Screening of crystals of two elements by minimum direct gap

Calculations with PBE+U in Elk were performed for one candidate at a time, in order to identify among 11 crystals of two elements one whose minimum direct gap is 1.1 eV, within 0.2 eV. The crystal structures had previously been relaxed with PBEsol. Known values of mean atomic mass for the candidates are given in the table.

```
candidate	mean atomic mass (u)
AgCl (wurtzite)	72
ZnS (zinc blende)	49
CuCl (rock salt)	49
BeS (zinc blende)	21
CuCl (wurtzite)	49
ZrO2 (fluorite)	41
CdS (zinc blende)	72
HfO2 (fluorite)	70
LiCl (wurtzite)	21
MgS (zinc blende)	28
CuCl (zinc blende)	49
```

The selection was guided by earlier results for crystals of two elements, in which a higher mean atomic mass is mostly accompanied by a smaller minimum direct gap.

For LiCl, the first candidate, the calculation gave 6.0 eV. This result is too high, so a candidate with a higher mean atomic mass was taken next: AgCl, with a mean atomic mass of 72 u. It gave 1.2 eV. The search was accordingly concluded, this crystal being the one that was looked for.